### Identifying a crystal with a specified mean nearest-neighbour distance among crystals that contain gallium

Among 11 crystals that contain gallium, one with a mean nearest-neighbour distance of 2.211 Å within 0.040 Å is sought. Each candidate is calculated separately using MACE-MPA-0 in MACE 0.3.16. Known values of mean atomic mass for each candidate are given in the table.

| candidate | mean atomic mass (u) |
|---|---|
| Al7GaN8 (P4/mmm) | 23 |
| AlGaSb4As6 (P3m1) | 86 |
| YSc4GaN6 (P2/c) | 35 |
| ScAlGaN3 (Imm2) | 31 |
| AlGa3SbAs3 (Amm2) | 73 |
| GaInCd4O6 (P2/m) | 61 |
| AlGaIn2As4 (P-42m) | 78 |
| GaPb3 (P6_3/mmc) | 173 |
| AlGaInP3 (Imm2) | 51 |
| Zr2GaBiTe2 (P-4m2) | 119 |
| GaB2Sb3 (P3m1) | 76 |

Among crystals that contain gallium, a higher mean atomic mass has mostly gone together with a larger mean nearest-neighbour distance in earlier results, and the choice was made accordingly.

1. The first candidate is GaB2Sb3, with a mean nearest-neighbour distance of 2.377 Å.
2. Too high a value calls for a lower mean atomic mass. The next candidate, GaInCd4O6 with 61 u, gives 2.229 Å.

The result matches the target of 2.211 Å, so this is the crystal sought. The search took two runs.